The question: at which biaxial strain in its plane does the band gap of WMoTe4 (single layer) reach 1.086 eV, within 0.010 eV? Calculations with PBEsol in GPAW 26.7.0 answer it. Only the settings -1.2, 0, +1.2 and +2.4 % are open to us.

We begin at -1.2 %. The result is 1.181 eV. The search starts at the edge of the range of settings. That first value is already too high. So every remaining candidate lies on one side. Next comes 0 %. The result is 1.180 eV. The last step helped but fell short. Going on to +1.2 % gives 1.087 eV. This meets the target within the tolerance. The search took three runs.

For reference, the next table gathers all of these runs in the order in which they were done.

| strain (%) | band gap (eV) |
|---|---|
| -1.2 | 1.181 |
| 0 | 1.180 |
| 1.2 | 1.087 |